### The lattice parameter a of ScInO3 (R3c) as a function of pressure: locating a target value

Our question concerns ScInO3 (R3c): which pressure yields a lattice parameter a of 5.3793 Å within 0.0040 Å? We proceed by running CHGNet 0.3.0 calculations in the chgnet package. Since calculations could be done at 0, 5, 10, 15 and 20 GPa only, the question must be answered among these values.

The first run, at 0 GPa, gives 5.4640 Å. At present the result is too high. We know that pressure usually shortens the lattice parameters, and this points towards 10 GPa. That setting gives 5.3887 Å.

The last step went the right way but not far enough, so we move on to 15 GPa. It gives 5.3700 Å. The results for the adjacent settings 10 GPa and 15 GPa straddle 5.3793 Å, and neither is close enough. Of the two, 15 GPa is nearer, giving 5.3700 Å. Drawing a straight line between the two results, one would expect to reach the target at about 12.5 GPa.